Task: find the pressure at which the lattice parameter a of HfCd4SnO8 (P2/m) reaches 5.5814 Å within 0.0030 Å, using SevenNet-l3i5 calculations in SevenNet 0.13.0. The calculations can be run at 0, 2.5, 5 and 7.5 GPa and at no other setting.

First, at 0 GPa, the result is 5.6176 Å.

Pressure usually shortens the lattice parameters. With the value too high, the search moves to 2.5 GPa, which gives 5.5984 Å.

A linear estimate puts the target at about 4.7 GPa, so 5 GPa is next and gives 5.5799 Å.

This lies within the tolerance. Done after three runs.